Among 11 crystals of four elements, the search looks for one with a minimum direct gap of 0.260 eV (within 0.050 eV). Each candidate is calculated separately with rVV10 in the unnamed plane-wave code.

The table below lists the formation energy of each candidate, taken from earlier calculations.

```json
[
  {"candidate": "GeBiSbTe4", "structure": "R-3m", "formation energy (eV/atom)": -0.1528},
  {"candidate": "PdPtTe4O10", "structure": "P-1", "formation energy (eV/atom)": -0.9051},
  {"candidate": "WMoSeS3", "structure": "Pm", "formation energy (eV/atom)": -0.8352},
  {"candidate": "Al3B5P2N6", "structure": "P3m1", "formation energy (eV/atom)": -0.2763},
  {"candidate": "ScGaBN3", "structure": "Amm2", "formation energy (eV/atom)": -0.5750},
  {"candidate": "Cd2AsPSe6", "structure": "R3", "formation energy (eV/atom)": -0.2299},
  {"candidate": "GeSnTeSe", "structure": "Pm", "formation energy (eV/atom)": -0.2534},
  {"candidate": "HfPtPbO4", "structure": "I4mm", "formation energy (eV/atom)": -1.5759},
  {"candidate": "ScGe2SbS5", "structure": "P3m1", "formation energy (eV/atom)": -0.8289},
  {"candidate": "CsLiCdF4", "structure": "P4/mmm", "formation energy (eV/atom)": -2.4362},
  {"candidate": "PbAs2Te2Se2", "structure": "R-3m", "formation energy (eV/atom)": -0.1855}
]
```

Within crystals of four elements, previous results show an opposite trend between the two properties: as the formation energy increases, the minimum direct gap mostly decreases. The next candidate is chosen with this in mind. ScGe2SbS5 is calculated first, with a result of 0.887 eV. That is above the target. The next candidate therefore has a higher formation energy: Al3B5P2N6, at -0.2763 eV/atom, which gives 0.285 eV. It matches the target of 0.260 eV, so the search ends here.